### A target band gap among crystals of four elements

We look among 12 crystals of four elements for one whose band gap is 5.10 eV, to within 0.20 eV. Each candidate is calculated separately with HSE06@PBE in GPAW 26.7.0. The crystal structures were relaxed beforehand with PBEsol, a different method from the one used here.

The mean atomic mass is known for all candidates. Here it is:

| candidate | mean atomic mass (u) |
|---|---|
| LiTl2BiCl6 (P4/mmm) | 83.74 |
| CsRbCa2I6 (P4/mmm) | 105.99 |
| Mg3HfSn2O9 (P4/mmm) | 42.19 |
| K2LiInCl6 (P4/mmm) | 41.27 |
| NaLaHf2O6 (Pmm2) | 61.49 |
| Ge2PbTe2Se (P3m1) | 114.44 |
| LiLaW2Se8 (I-4) | 95.44 |
| ZrHfSi2O8 (I-4) | 37.82 |
| ZnPb4SeS4 (Cm) | 110.14 |
| TaNbAl2O8 (Pnc2) | 37.98 |
| Cd3TeSeS (Imm2) | 95.98 |
| LiHf2SbO6 (I-42m) | 58.17 |

Earlier results on crystals of four elements link the two properties. Where the mean atomic mass is higher, the band gap is mostly smaller, and this guides which candidate to try.

1. Starting with K2LiInCl6, we get a band gap of 2.65 eV.
2. The value falls short. A lower mean atomic mass should help, so ZrHfSi2O8, at 37.82 u. It gives 6.52 eV.
3. Too high. So next a crystal with a higher mean atomic mass: TaNbAl2O8, whose mean atomic mass is 37.98 u. It gives 4.98 eV.

That matches the target of 5.10 eV, so this crystal is the one, found after three runs.